We're looking through 14 crystals of space group Cc that contain phosphorus for a band gap of 1.445 eV, with a tolerance of 0.200 eV. The band gap of each candidate is calculated with PBE in VASP as we go. From earlier calculations we already know the mean nearest-neighbour distance of each candidate:

| candidate | mean nearest-neighbour distance (Å) |
|---|---|
| In5AsP3N | 2.44 |
| Si5GeP8 | 2.26 |
| Al4As3P | 2.43 |
| YMg2PO6 | 1.82 |
| Al2GaP3 | 2.38 |
| GaIn2P3 | 2.45 |
| GaP3O9 | 1.56 |
| Al3SbP2 | 2.43 |
| InP3O9 | 1.57 |
| In3SbP2 | 2.62 |
| Ga3P2N | 2.12 |
| Al3As2P | 2.42 |
| AsPO5 | 1.59 |
| AlP3O9 | 1.55 |

So for crystals of space group Cc that contain phosphorus, earlier results say the mean nearest-neighbour distance and the band gap mostly move in opposite directions. A larger mean nearest-neighbour distance tends to mean a smaller band gap, and we pick on that basis. The first candidate is GaIn2P3, and it gives 0.783 eV. The result lies below the target. The next candidate therefore has a smaller mean nearest-neighbour distance, namely Al2GaP3 at 2.38 Å, and gives 1.657 eV. Drawing a straight line through these two points, the target falls near a mean nearest-neighbour distance of 2.40 Å. Closest among the remaining crystals is Al3As2P (2.42 Å), which gives 1.498 eV. That matches 1.445 eV, so the search ends here after three runs.